### A search through crystals that contain oxygen for a specific mean nearest-neighbour distance

We have 8 crystals that contain oxygen and want the one whose mean nearest-neighbour distance is 1.85 Å, give or take 0.01 Å. Each candidate is calculated separately with MACE-MPA-0 in MACE 0.3.16.

For each candidate the mean atomic mass is already available:

| candidate | mean atomic mass (u) |
|---|---|
| Li2NbBiO6 (P4/m) | 41 |
| NaHf2BiO6 (I-42m) | 68 |
| TiNbO4 (Pc) | 34 |
| ZrTi2O6 (C2) | 31 |
| ZrSiO4 (I-4m2) | 31 |
| CaLaPO (R-3m) | 56 |
| Zn2P2O7 (C2/m) | 28 |
| ScTi2AgO6 (I-42m) | 34 |

For crystals that contain oxygen, previous results suggest that the mean atomic mass and the mean nearest-neighbour distance tend to rise together. So a candidate with a higher mean atomic mass is likely to have a larger mean nearest-neighbour distance as well.

For Li2NbBiO6, the first one tried, the mean nearest-neighbour distance is 2.10 Å.

That is too high, so the next candidate should have a lower mean atomic mass: Zn2P2O7, with 28 u. It gives 1.63 Å.

We are below the target, so I chose TiNbO4, which has a higher mean atomic mass (34 u). The calculation gives 2.01 Å.

To bring the value down, the next candidate needs a lower mean atomic mass. That is ZrTi2O6, with 31 u, which gives 1.84 Å.

So this crystal is the one, found after four runs.